Crystals that contain lead screened by effective hole mass

Our candidates are 10 crystals that contain lead. The goal is an effective hole mass of 3.40 mₑ, within 0.10 mₑ. Each calculation uses PBE in VASP and covers one crystal.

We already know the band gap of each candidate from earlier calculations:

<table>
<tr><th>candidate</th><th>structure</th><th>band gap (eV)</th></tr>
<tr><td>Pb3TeSe2</td><td>Immm</td><td>0.4</td></tr>
<tr><td>SiPb2O4</td><td>I4/mmm</td><td>1.3</td></tr>
<tr><td>CaWPb2O6</td><td>I4/m</td><td>2.1</td></tr>
<tr><td>YTaPb2O6</td><td>Pmm2</td><td>2.1</td></tr>
<tr><td>CaLi2PbO4</td><td>I-42m</td><td>1.5</td></tr>
<tr><td>TiSiPb2O6</td><td>P4/mmm</td><td>1.5</td></tr>
<tr><td>Rb4PbCl6</td><td>R-3c</td><td>4.4</td></tr>
<tr><td>Sc2ZrPbO6</td><td>R32</td><td>2.5</td></tr>
<tr><td>SrZr2PbO6</td><td>I-42m</td><td>3.4</td></tr>
<tr><td>Pb3TeSeS</td><td>Cm</td><td>0.6</td></tr>
</table>

To choose, we use what earlier results show for crystals that contain lead. Those with a larger band gap mostly have a larger effective hole mass as well. Our first calculation is for Pb3TeSe2. It gives 0.13 mₑ. We are below the target. So we look for a larger band gap. Sc2ZrPbO6, at 2.5 eV, gives 3.41 mₑ. It meets the target within the tolerance. We have found our crystal.